The question is which of 10 crystals that contain caesium has an effective electron mass of 0.113 mₑ, within 0.010 mₑ. We calculate the effective electron mass for one candidate at a time, with SCAN in GPAW. We begin from values obtained in earlier calculations. The minimum direct gap of each candidate is shown below.

| candidate | minimum direct gap (eV) |
|---|---|
| CsCdF3 (cubic perovskite) | 5.293 |
| CsPbBr3 (cubic perovskite) | 1.868 |
| Cs2AgAsCl6 (Fm-3m) | 2.547 |
| Cs2LiBiBr6 (Fm-3m) | 3.497 |
| CsBr (CsCl type) | 5.183 |
| CsGeBr3 (cubic perovskite) | 0.667 |
| CsPbCl3 (cubic perovskite) | 2.264 |
| CsPbI3 (cubic perovskite) | 1.512 |
| Cs2AgBiBr6 (Fm-3m) | 2.496 |
| Cs2NaBiBr6 (Fm-3m) | 3.482 |

Previous results for crystals that contain caesium suggest a rule we can use here: a larger minimum direct gap mostly comes with a larger effective electron mass. We pick candidates accordingly.

The first calculation, for Cs2AgBiBr6, gives 0.286 mₑ. We are above the target and go to a smaller minimum direct gap: the calculation for CsGeBr3, with a minimum direct gap of 0.667 eV, yields 0.117 mₑ. That meets the target of 0.113 mₑ, so the search stops with this crystal.